Crystals of space group I-4m2: picking a crystal by its effective hole mass

The search covers 15 crystals of space group I-4m2. The goal is an effective hole mass of 0.574 mₑ within 0.100 mₑ, calculated for each candidate in turn with r2SCAN in VASP 6.6.1. The table below lists the band gap of each candidate, taken from earlier calculations.

| candidate | band gap (eV) |
|---|---|
| Hf2TiSiO8 | 4.2 |
| Zn5Se2S3 | 2.2 |
| Ga2InAsP2 | 1.2 |
| AlGa2SbAs2 | 0.7 |
| YTaSiGeO8 | 3.9 |
| Y2AsPO8 | 5.1 |
| Pb4TeSeS2 | 0.4 |
| CaMgHN | 1.8 |
| Mg3Hg2Se5 | 1.0 |
| Lu2H2C | 0.7 |
| Al4GaAs3P2 | 1.8 |
| ZrHfSiGeO8 | 5.4 |
| Si4Ge5Sn | 0.4 |
| Pb5TeSe2S2 | 0.5 |
| Zn5SeS4 | 2.4 |

Earlier results for crystals of space group I-4m2 show that a larger band gap mostly goes with a larger effective hole mass. We use this to choose the next candidate.

First you compute Pb5TeSe2S2 and get 0.307 mₑ.

To raise the value, you take Lu2H2C, with a larger band gap (0.7 eV), and obtain 0.522 mₑ.

That matches the target of 0.574 mₑ, and the search ends after two runs.